InAs (zinc blende): setting the density by share of In replaced by Al

Using SevenNet with SevenNet-l3i5, runs for InAs (zinc blende) at different values of share of In replaced by Al are made until the density comes within 0.08 g/cm³ of 4.79 g/cm³. Of all possible settings, only 0, 25, 50, 75 and 100 % can be used in a run.

A first run is made at 25 % and gives 4.97 g/cm³. The value lies above the target. Since one run cannot tell which direction helps, a second is made at 75 %, with 4.10 g/cm³. With the target between the results at 25 % and 75 %, a point in between, 50 %, comes next, yielding 4.56 g/cm³. Between the neighbouring settings 25 % and 50 % the result passes 4.79 g/cm³, but neither run lands within tolerance. Best available is 25 % (4.97 g/cm³). Interpolating linearly gives about 36 %.

Below is the full list of runs, kept in the order in which they were done.

| share replaced (%) | density (g/cm³) |
|---|---|
| 25 | 4.97 |
| 75 | 4.10 |
| 50 | 4.56 |